This workflow searches 12 crystals of space group P-6m2 for an elastic constant C11 of 80.4 GPa, accepting results within 3.0 GPa. Each candidate is calculated in turn with PET-MAD-S 1.6+D3(BJ) in UPET.

The candidates and their volume per atom, as found in earlier calculations, are as follows.

```
candidate  volume per atom (Å³)
GaInTeSe                  29.73
Al4Se3S                   24.07
Y5AlAs6                   28.76
Y4As2S3                   25.36
MgZnPF                    16.90
InTe                      35.23
Y5AlP6                    26.54
WTeSe                     23.04
WMoTe4                    25.72
In2SeS                    27.67
WMoO4                     11.60
Y4As2Se3                  27.59
```

The choice of candidate is guided by earlier results for crystals of space group P-6m2: in these, the volume per atom and elastic constant C11 mostly move in opposite directions, so a larger volume per atom points to a lower elastic constant C11.

1. The first candidate is WMoO4, with a calculated elastic constant C11 of 485.2 GPa.
2. The result lies above the target. We therefore move to a larger volume per atom and try InTe (35.23 Å³), which gives 56.1 GPa.
3. The last result is short of the target, so the search moves to Y5AlAs6, which has a smaller volume per atom (28.76 Å³). It returns 81.4 GPa.

That matches the target within the tolerance, and the search stops.